# Finding the share of B replaced by Ga at which BN (zinc blende) reaches a target Debye temperature

To find the share of B replaced by Ga that brings the Debye temperature of BN (zinc blende) to 588.81 K (tolerance 50.00 K), we ran a series of PBEsol calculations in VASP. Within this study, runs can be made at 0, 25, 50, 75 and 100 % and at no other setting.

A first calculation at 0 % results in 1902.19 K. 50 % was tried next, because the first run, made at the end of the range of settings, gave a value that was too high and left candidates on one side only. It gave 937.86 K. A straight line through the last two runs reaches the target at about 68 %. The nearest available setting, 75 %, gives 750.01 K. At 100 %, the setting closest to the linear estimate of 96 %, the result is 613.94 K. This lies within the tolerance, and the search for 588.81 K ended after four runs.